PBE+D3(BJ) calculations in VASP 6.6.1 are used to find the biaxial strain in the (100) plane that gives TaMo3TeS7 (Cm) a mean nearest-neighbour distance of 2.4290 Å. A result within 0.0004 Å counts as a match. The settings that can be computed are -1.5, -1, -0.5 and 0 %.

First run: 2.4347 Å at 0 %. A value that is too high calls for a change of setting. It is known that stretching a crystal usually moves its atoms apart. This points to -0.5 %. With -0.5 %, the value is 2.4318 Å. A straight line through the last two runs reaches the target at about -0.98 %. The nearest available setting is -1 %. It gives 2.4289 Å. The search ends here, after three runs. The result is within the tolerance.